This search looks for the strain along [100] under uniaxial stress at which the volume per atom of Cd4TeSe2S (Pmm2) comes to 28.17 Å³, within 0.04 Å³, using Stillinger-Weber in LAMMPS 22 Jul 2025. Our setup supports runs at -3, -1.5, 0, +1.5 and +3 % only.

A first run at 0 % returns 28.38 Å³.

Because stretching a crystal usually gives it more volume, a result that is too high points to -1.5 % as the next setting. That run gives 28.17 Å³.

That is within the tolerance, which ends the search after two runs.